For WMoSeS3 (P3m1), the strain along [0001] under uniaxial stress is sought at which the band gap comes to 0.42 eV, within 0.01 eV. Each run is a calculation with PBEsol in SIESTA. These calculations start from structures that had already been relaxed with PBE+D3(BJ). The set of settings at which calculations were possible is limited to -4.5, -3, -1.5 and 0 %.

The first calculation, at 0 %, gives 0.70 eV.

A value that is too high at an extreme setting leaves only one direction open. Accordingly, -3 % was examined next, and it gave 0.52 eV.

A linear estimate from the last two runs places the target near -4.7 %. The closest setting that can be used is -4.5 %, and there the value is 0.42 eV.

This meets the target: at -4.5 %, the value is 0.42 eV.

For reference, the table below lists every run discussed so far, arranged in the order of execution.

| strain (%) | band gap (eV) |
|---|---|
| 0 | 0.70 |
| -3 | 0.52 |
| -4.5 | 0.42 |